### Going through crystals that contain gallium to match a band gap

Which of 16 crystals that contain gallium has a band gap of 3.91 eV, within 0.20 eV? To find out, we run revPBE calculations in GPAW, one candidate per run. One thing to keep in mind is that the structures were relaxed beforehand with a different method, PBEsol.

What we have to start with is the mean atomic mass of each one:

```
candidate     structure  mean atomic mass (u)
Ga2In4Sb3As3       Amm2                    99
AlGaCo2          P4/mmm                    54
AlGaIn2S6            Cm                    52
Ga5AsP4              Cm                    55
LaGa4In2           Cmm2                    92
Li3Al2GaO6         C2/m                    20
GaIn3Cu4O8         P2/m                    50
AlGa2SbP2          Imm2                    58
ScAl2GaN4         P-42m                    28
Ga3As2P            Imm2                    65
Al3GaO6              Cm                    25
AlGaIn2N4           I-4                    48
AlGaSbP          P222_1                    62
GaFeBi2O6            R3                    64
MgScGa3CdO8         R3m                    37
V2AlGaSe8            C2                    69
```

Because earlier results for crystals that contain gallium show a higher mean atomic mass mostly paired with a smaller band gap, the mean atomic mass guides which candidate to try. First up is Ga5AsP4, at 1.41 eV. The result lies below the target. The next candidate therefore has a lower mean atomic mass, namely Li3Al2GaO6 at 20 u, and gives 5.33 eV. Taking a straight line through the last two results, the target lands at a mean atomic mass near 33 u, so we try MgScGa3CdO8, at 37 u, and get 2.50 eV. A linear estimate from the last two results suggests a mean atomic mass of roughly 29 u. The nearest remaining candidate is ScAl2GaN4, with 28 u, and it gives 3.07 eV. This undershoots. The search turns to Al3GaO6, whose mean atomic mass is lower at 25 u. The result is 3.88 eV. Here we have it: this crystal is the one we wanted.